## Selecting from crystals of two elements by shear modulus

Which of 12 crystals of two elements has a shear modulus of 40 GPa within 5 GPa? The shear modulus is calculated with PET-OMAD-S in UPET 0.3.1, one candidate at a time.

Values of mean nearest-neighbour distance for all candidates, taken from earlier calculations, are as follows.

```
candidate   structure  mean nearest-neighbour distance (Å)
ZnIn             C2/m                                 2.85
HfN           WC type                                 2.28
PbO         rock salt                                 2.59
Ge2C            Fd-3m                                 2.17
Si3N4          P6_3/m                                 1.74
Mg3Hg      Cu3Au type                                 3.08
Ge9Sn              Cm                                 2.47
VSi2           P6_222                                 2.47
Ti5S4            I4/m                                 2.44
ScB2           P6/mmm                                 2.04
TiAu           P4/nmm                                 2.70
InP         rock salt                                 2.73
```

Previous results for crystals of two elements link a larger mean nearest-neighbour distance mostly to a lower shear modulus, and the choice is based on this.

For the first candidate, HfN, the shear modulus is 136 GPa. This is too high, so a crystal with a larger mean nearest-neighbour distance follows: ZnIn (2.85 Å), which gives 14 GPa. From the last two results, a straight line suggests a mean nearest-neighbour distance of about 2.73 Å. InP, with 2.73 Å, is nearest among the rest and gives 38 GPa. This crystal matches the target of 40 GPa within tolerance and is the one sought, found after three runs.